The density of HfS2 (CdI2 type) is to be brought to 6.355 g/cm³, within 0.020 g/cm³, by adjusting the biaxial strain in the (0001) plane. Each setting is calculated with PBE+D3(BJ) using VASP. Calculations are available only at the following settings: -2, -1, 0, +1 and +2 %.

The first run, at 0 %, gives 6.243 g/cm³.

The next run uses -1 % and gives 6.347 g/cm³. This choice follows from the value so far being too low, since stretching a crystal usually lowers its density. The result agrees with the target of 6.355 g/cm³ within the tolerance, so the search stops here.